## Finding the share of Mg replaced by Ca at which MgHgO2 (R-3m) reaches a target bulk modulus

Calculations with r2SCAN in the unnamed plane-wave code are used to find the share of Mg replaced by Ca at which the bulk modulus of MgHgO2 (R-3m) equals 107.0 GPa to within 2.0 GPa. Within this work, runs are possible at 0, 33.3, 66.7 and 100 % and at no other settings.

At 33.3 %, the first run yields 94.8 GPa. This is too low, and a single run does not show which way to go, so a second run is made at 100 %. It gives 76.9 GPa. With the last step in the wrong direction, 0 % on the other side comes next, giving 107.3 GPa. The tolerance is satisfied at this point, which concludes the search.

For reference, every run discussed in this section is collected in the following table in chronological order.

```
share replaced (%)  bulk modulus (GPa)
33.3                              94.8
100                               76.9
0                                107.3
```